The question is which of 10 germanium-doped crystals that contain antimony has a change in volume per atom of -1.33 %, within 0.10 %. It is answered by calculating the change in volume per atom of the candidates one by one, with r2SCAN in GPAW. From earlier calculations, the distance to the site's neighbours is already available for every candidate. These values are shown below.

| candidate | crystal structure | defect | mean distance to neighbours (Å) |
|---|---|---|---|
| NbFeSb | half-Heusler | Ge-doped, cell of 24 atoms | 2.5255 |
| Al2SbAs | R3m | Ge-doped, cell of 28 atoms | 2.4522 |
| AlBSb2 | R3m | Ge-doped, cell of 28 atoms | 2.7469 |
| Ga3SbAs2 | P3m1 | Ge-doped, cell of 36 atoms | 2.4167 |
| AlGaSbAs | R3m | Ge-doped, cell of 28 atoms | 2.6397 |
| Ga2InBi2Sb | P3m1 | Ge-doped, cell of 24 atoms | 2.8063 |
| AlGa3SbAs3 | Pm | Ge-doped, cell of 32 atoms | 2.5434 |
| MgAgSb | half-Heusler | Ge-doped, cell of 24 atoms | 2.7077 |
| In4SbP3 | P-43m | Ge-doped, cell of 32 atoms | 2.5696 |
| AlIn2SbP2 | I-4m2 | Ge-doped, cell of 30 atoms | 2.5584 |

From earlier results it is known that, for germanium-doped crystals that contain antimony, the change in volume per atom is mostly larger when the distance to the site's neighbours is larger. This rule, which is limited to germanium-doped crystals that contain antimony, is followed here.

To begin with, the change in volume per atom of Ge-doped AlGa3SbAs3 is calculated. It is 1.03 %. This result is too high, so a crystal with a smaller distance to the site's neighbours is chosen next: Ge-doped Ga3SbAs2, whose distance to the site's neighbours is 2.4167 Å. It gives -1.75 %. From the last two results, a straight line suggests a distance to the site's neighbours of about 2.4358 Å. The candidate closest to this is Ge-doped Al2SbAs, with 2.4522 Å, and a value of -1.69 % is found. This result is too low, so a crystal with a larger distance to the site's neighbours is chosen next: Ge-doped NbFeSb, whose distance to the site's neighbours is 2.5255 Å. It gives -1.26 %. This crystal is therefore the one that was looked for, and the search is complete.